There are 10 crystals that contain aluminium to choose from. We want one with a refractive index of 2.264, give or take 0.030. We calculate one candidate at a time with PBEsol in the unnamed code.

Below is the band gap of each candidate. These numbers are from earlier calculations.

```
candidate	structure	band gap (eV)
Zn2AlInO5	P6_3/mmc	1.57
LiAlS2	I-42d	3.37
YAlCO	P6_3mc	1.35
YAlBN3	P3m1	1.59
AlGaInN3	Cc	1.66
Sc2AlIn2N5	C2/m	1.51
LiAlTe2	I-42d	2.25
YAlO3	P6_3/mmc	3.61
ZnAlInO4	Imma	2.13
Al2CdTe4	P-42m	1.45
```

For crystals that contain aluminium, earlier results show that the band gap and the refractive index mostly move in opposite ways. So a larger band gap points to a lower refractive index. I chose candidates with this in mind.

First we calculate YAlBN3. It gives 2.635. The result is above the target. The next candidate should have a larger band gap. We choose LiAlTe2, at 2.25 eV. It gives 2.507. From the last two results, a straight line suggests a band gap near 3.50 eV. We take YAlO3, whose band gap is 3.61 eV. The result is 1.963. The value is too low, so the next crystal needs a smaller band gap. We try LiAlS2 (3.37 eV) and get 2.098. At this point no candidate is left to try in the expected range. The search rule and the earlier results put the band gap of the wanted crystal between 2.25 eV and 3.37 eV. The closest we found was LiAlS2, at 2.098. The search ends without a crystal that fits.